I looked for the biaxial strain in the (0001) plane that brings the minimum direct gap of NaLiNb2O6 (R3) to 2.980 eV, within 0.009 eV, using PBEsol in VASP 6.6.1 and trying one setting after another. Bear in mind that the calculations can be set up at 0, +1.2, +2.4 and +3.6 % and at no other settings.

I started at 0 % and got 3.156 eV.
Because the run at the end of the range already gave too high a value, the remaining candidates all lay on one side of it. Of those, +1.2 % was next, and it gave 3.102 eV.
On a straight line through the previous two points the target falls at about +3.9 %. Taking the nearest setting, +3.6 %, gave 2.979 eV.
Since this lies within the tolerance, the search was complete after three runs.

The runs I mentioned are gathered in the following table, in the same order as I ran them.

\begin{tabular}{lr}
\hline
strain (\%) & minimum direct gap (eV) \\
\hline
0 & 3.156 \\
1.2 & 3.102 \\
3.6 & 2.979 \\
\hline
\end{tabular}